**Screening crystals of three elements by their formation energy**

Among 14 crystals of three elements, one is sought whose formation energy is -1.766 eV/atom within 0.100 eV/atom. Calculations with r2SCAN in GPAW 26.7.0 are run on one candidate after another.

Already known for all candidates is the mean atomic mass, listed below.

```
candidate  structure  mean atomic mass (u)
Li3YBr6        Fm-3m                    59
Ta2Cu5Rh        Amm2                    98
CuPtW2          Pmm2                   157
KLuS2           R-3m                    70
Nb3RuO8         Immm                    42
Ga2InAs3          Pm                    80
Pb2TeSe       P4/mmm                   155
Zr3GeO8         Amm2                    40
NbCo2Ir       P4/mmm                   101
IrW3O8          Immm                    73
MgSnS3            Cm                    48
CaTiO3          Cmcm                    27
ZrHf2O6        P-3m1                    60
B2BiAs         P-4m2                    76
```

The choice is guided by earlier results for crystals of three elements. There, crystals with a higher mean atomic mass mostly had a higher formation energy.

1. First up is Zr3GeO8, with a formation energy of -3.138 eV/atom.
2. The value falls short, so we pick Ga2InAs3, with a higher mean atomic mass of 80 u. Its result is -0.416 eV/atom.
3. The linear estimate is a mean atomic mass of about 60 u. ZrHf2O6, whose mean atomic mass is 60 u, comes nearest and gives -3.719 eV/atom.
4. Drawing a straight line through the last two results, the target should lie near a mean atomic mass of 72 u. The closest remaining candidate is IrW3O8 (73 u), which gave -1.749 eV/atom.

With -1.749 eV/atom, IrW3O8 is close enough to -1.766 eV/atom. The search took four runs.